### Searching crystals that contain cadmium for a target band gap

Which of 13 crystals that contain cadmium has a band gap of 0.648 eV, within 0.080 eV? We calculate the band gap for one candidate at a time, with LDA in SIESTA.

Earlier work gives us the mean nearest-neighbour distance for all candidates. The table collects them.

| candidate | structure | mean nearest-neighbour distance (Å) |
|---|---|---|
| HgCdTe2 | P4/mmm | 2.9825 |
| HfCdO3 | R-3 | 2.0561 |
| CdAu | CsCl type | 2.8486 |
| Cd4GeTe2S3 | I4mm | 2.6133 |
| Zn3Cd3Te5Se | P3m1 | 2.6514 |
| Sc2Cd3O6 | R3m | 2.1037 |
| CdSe | wurtzite | 2.6117 |
| CdHgS2 | R3m | 2.5083 |
| ZnCd2TeSe2 | Immm | 2.7378 |
| Cd6SeS5 | P3m1 | 2.5065 |
| CdCuO2 | P-4m2 | 2.0020 |
| Mg2CdO3 | C2/m | 2.1163 |
| CdPbS2 | R3m | 2.5683 |

For crystals that contain cadmium, earlier results link the two properties: when the mean nearest-neighbour distance is larger, the band gap is mostly smaller. We choose candidates with this in mind.

1. HgCdTe2 goes first. It gives 0.000 eV.
2. This is too low. So we pick a crystal with a smaller mean nearest-neighbour distance: ZnCd2TeSe2, with 2.7378 Å. It gives 0.000 eV.
3. We need a higher value, so we move to a smaller mean nearest-neighbour distance. Cd6SeS5 has 2.5065 Å and gives 0.790 eV.
4. We draw a straight line through the last two points. It predicts the target near a mean nearest-neighbour distance of 2.5481 Å. The closest remaining candidate is CdPbS2 (2.5683 Å). Its result is 0.974 eV.
5. CdPbS2 breaks the rule of thumb. Its result moves away from the target. The mean nearest-neighbour distance alone does not decide. We continue. We need a lower value, so we move to a larger mean nearest-neighbour distance. Cd4GeTe2S3 has 2.6133 Å and gives 0.000 eV.
6. The result lies below the target. The next candidate needs a smaller mean nearest-neighbour distance. We take CdSe (2.6117 Å) and get 0.624 eV.

This is the crystal we are looking for, so the search ends.